Search log for Ti3NiSi4 (Pm): which strain along [001] under uniaxial stress gives a density of states near the Fermi level of 0.609 states/eV per atom, with a tolerance of 0.005 states/eV per atom? Each point is a PBE calculation in VASP 6.6.1. Only -1.5, -0.75, 0, +0.75 and +1.5 % are available as settings for the runs.

Starting point 0 % yields 0.559 states/eV per atom. The value lies below the target. Since one run cannot tell which direction helps, a second is made at +0.75 %, with 0.586 states/eV per atom. A straight line through the last two runs reaches the target near +1.39 %. The nearest available setting is +1.5 %, which gives 0.608 states/eV per atom. Close enough to 0.609 states/eV per atom. Done after three runs.